Looking for the share of O replaced by N that gives NbVO5 (Cc) the wanted gap between filled and empty levels

This search looks for the share of O replaced by N that brings the gap between filled and empty levels of NbVO5 (Cc) to 0.6 eV (tolerance 0.1 eV). Calculations use PBE+U in SIESTA 5.4.2. All geometries had been relaxed with PBEsol before this step. The available settings are limited to 0, 3.33, 5 and 10 %, and the answer must be sought among these.

We started at 0 % and got 2.1 eV. Since the first run already used an extreme setting and its value was too high, the search can only move one way. 5 % is next and gives 0.8 eV. Good direction, too small a step. Going further to 10 % gives 0.6 eV. That is within the tolerance, so the search stops here after three runs.

To keep track, the runs just described are listed here in the order they were made.

```
share replaced (%)  gap between filled and empty levels (eV)
0                                                        2.1
5                                                        0.8
10                                                       0.6
```